## Drude plasma energy across crystals of space group Pmmn: search for a target value

Sought here is a crystal among 9 crystals of space group Pmmn with a Drude plasma energy of 7.017 eV, within 0.100 eV. Values come from PBEsol in the unnamed plane-wave code, one candidate at a time.

Each candidate's Fermi velocity, known from earlier calculations, is shown in the table.

```
candidate  mean Fermi velocity (×10⁵ m/s)
AgAu                                11.31
AlSb                                 8.84
CuAg                                 9.68
CuRh                                 2.41
AlAg                                 9.29
CuIr                                 2.83
CuPt                                 3.68
AgPd                                 4.21
AgPt                                 7.20
```

For crystals of space group Pmmn, a higher Fermi velocity has mostly gone with a higher Drude plasma energy in earlier results. The choice is guided by that.

1. First up: CuPt, with a Drude plasma energy of 5.551 eV.
2. With the value too low, AgPt is tried next for its higher Fermi velocity of 7.20 ×10⁵ m/s. Result: 6.809 eV.
3. From the last two results, a straight line points to a Fermi velocity near 7.78 ×10⁵ m/s. Running AlSb, at 8.84 ×10⁵ m/s, gives 6.954 eV.

That matches the target of 7.017 eV, so this is the crystal the search was looking for. Total: three runs.